The question here is which biaxial strain in the (001) plane brings the volume per atom of SiGeO4 (I4_1md) to 8.64 Å³ within 0.04 Å³, and we address it with PBEsol+D3(BJ) in VASP 6.6.1. Runs were possible at -3, -1.5, 0, +1.5 and +3 % and at no other settings, which limits the question to these points.

The first run, at -3 %, gives 8.28 Å³. The value so far was too low. Because stretching a crystal usually gives it more volume, the next run used -1.5 %, which gave 8.45 Å³. Drawing a straight line through the last two results places the target near +0.2 %. The run at 0 %, the nearest possible setting, gives 8.63 Å³. The value is therefore acceptable, and the search concludes after three runs in total.